The target is a pressure of -9 GPa for HfN (zinc blende), within 2 GPa. The setting to vary is the volume per atom. Each run uses HSE06 in VASP. Runs are possible only at 13.905, 14.496, 14.793 and 15.681 Å³.

The first run is at 13.905 Å³. It gives 9 GPa. At this point the value is too high. The next setting follows from a known fact: a smaller volume means a higher pressure. So we take 14.793 Å³. This gives -5 GPa. Right direction, not far enough. We continue to 15.681 Å³ and get -15 GPa. No setting meets the target. The settings 14.793 Å³ and 15.681 Å³ are neighbours, and -9 GPa lies between their results. Neither is close enough. The nearest is 14.793 Å³, which gives -5 GPa. Linear interpolation puts the target at about 15.15 Å³.